## Picking out a crystal with the right minimum direct gap from crystals of three elements

We have 9 crystals of three elements, and we want to find one with a minimum direct gap of 1.6 eV, within 0.1 eV. The minimum direct gap is calculated with PBEsol0 in VASP 6.6.1, one candidate at a time. These calculations did not relax the structures themselves. The structures had already been relaxed with PBE+D3(BJ). For each candidate, the mean atomic mass is already available. The table below lists it.

```
candidate,structure,mean atomic mass (u)
TiSnS4,P-3m1,49
BiSbS3,P2_1/m,85
Mo2TeSe3,P3m1,93
BiSbSe3,P2_1/m,114
Sb4Te3Se3,Pm,111
BiSbTe3,P2_1/m,143
BiSb3Te6,Pm,134
CdSnO2,P4mm,66
TaAlCl8,P2,49
```

Earlier calculations on crystals of three elements show a trend that guides our choice: crystals of this kind with a higher mean atomic mass mostly have a smaller minimum direct gap.

The first candidate is BiSbSe3. Its minimum direct gap comes out as 0.9 eV.

Too low, so next comes BiSbS3 with a lower mean atomic mass of 85 u, giving 1.5 eV.

This matches the target of 1.6 eV, so this crystal is the one we were looking for. The search took two runs.